The task is to identify which of 11 crystals of three elements has a volume per atom of 13.9 Å³, within 0.5 Å³. The volume per atom is calculated for one candidate at a time with PBE in VASP. Known values of the mean atomic mass for the candidates are as follows.

```
candidate	mean atomic mass (u)
Zn3HgO4 (P3m1)	57.6
CoNiB2 (Pmn2_1)	34.8
MnNiAs (Pnma)	62.9
Mg3SbAs (C2/m)	53.9
NaBiSe2 (P4/mmm)	97.5
Ca2BeN2 (I4/mmm)	23.4
Be3PbO4 (P-62c)	37.3
TiV2Co9 (R3m)	56.7
Dy3In5Co6 (Immm)	101.1
Ho6Fe16Pd7 (Fm-3m)	90.6
SiSn3C4 (P-43m)	54.0
```

The selection relies on a trend seen in earlier results for crystals of three elements: those with a higher mean atomic mass mostly have a larger volume per atom.

Starting with Dy3In5Co6, the calculation yields a volume per atom of 18.6 Å³. Since the result exceeds the target, the next candidate should have a lower mean atomic mass. This is MnNiAs (62.9 u), which gives 13.4 Å³. This crystal matches the target of 13.9 Å³ within the tolerance. The search ends after two runs.